## Density of states near the Fermi level across crystals that contain scandium: searching for a target value

We have 9 crystals that contain scandium and want the one whose density of states near the Fermi level is 0.13 states/eV per atom, give or take 0.03 states/eV per atom. Each candidate is calculated separately with PBE in PySCF 2.15.1. The crystal structures were relaxed beforehand with PBEsol, not with the method used for these values.

The mean atomic mass of each candidate, known in advance, is listed here.

| candidate | mean atomic mass (u) |
|---|---|
| Sc2SiGe (Amm2) | 47.66 |
| ScSb (rock salt) | 83.36 |
| ScP (rock salt) | 37.97 |
| Sc2ZnSi (P4/mmm) | 45.84 |
| ScRuB (P-62m) | 52.28 |
| ScN (rock salt) | 29.48 |
| ErSc (WC type) | 106.11 |
| ScMn2Sb2 (P-3m1) | 79.67 |
| ScAs (rock salt) | 59.94 |

What helps in picking candidates is that, for crystals that contain scandium, earlier results mostly pair a higher mean atomic mass with a higher density of states near the Fermi level.

For ScN, the first one tried, the density of states near the Fermi level is 0.02 states/eV per atom.

That is too low, so the next candidate should have a higher mean atomic mass: ScP, with 37.97 u. It gives 0.13 states/eV per atom.

So this crystal is the one, found after two runs.